# Tuning the density of TaVS5 (I4mm) by pressure

This entry seeks the pressure at which TaVS5 (I4mm) has a density of 3.079 g/cm³. A deviation of 0.040 g/cm³ is accepted. The runs use PBEsol in GPAW. Each run must use one of the settings 0, 2, 4 and 8 GPa.

Run one is at 0 GPa. It gives 2.997 g/cm³. The result up to now is too low. The relevant fact is that pressure raises the density. This points toward 4 GPa. At 4 GPa the value is 3.233 g/cm³.

The last two runs define a straight line. It meets the target at about 1.4 GPa. At 2 GPa, the nearest setting, the value is 3.107 g/cm³. The tolerance is met. The search is complete after three runs.